**Search over biaxial strain in the (100) plane for a wanted volume per atom of Ga2SbAsP2 (Imm2)**

For Ga2SbAsP2 (Imm2), the biaxial strain in the (100) plane was sought at which the volume per atom equals 22.810 Å³, within 0.050 Å³. The answer was obtained from PBE calculations in VASP 6.6.1. Runs can only be carried out at the following settings: -3, -2, -1 and 0 %.

The search was started at 0 %, where 23.816 Å³ was obtained. The run so far gave a value that is too high, and stretching a crystal usually gives it more volume. This points towards −2 %, which was run next and gave 23.112 Å³.

A straight line through the last two runs reaches the target at about −2.9 %. The nearest available setting, −3 %, was run next and gave 22.807 Å³. The tolerance is met by this value, so the search was concluded.